# Determination of the shear strain between [1-100] and [11-20] that sets the mean nearest-neighbour distance of ZrPtSe2S2 (P-3m1)

At which shear strain between [1-100] and [11-20] does the mean nearest-neighbour distance of ZrPtSe2S2 (P-3m1) come to 2.525 Å, to within 0.001 Å? Calculations with PBE+D3(BJ) in the unnamed code are used to find out. Calculations are available only at the following settings: 0, +2.25, +4.5 and +6.75 %.

At 0 %, the calculated value is 2.533 Å. Because the first run was made at an end setting and gave a value above the target, the search can continue on one side only. The next run uses +2.25 % and gives 2.525 Å. This is within the tolerance, and the search ends.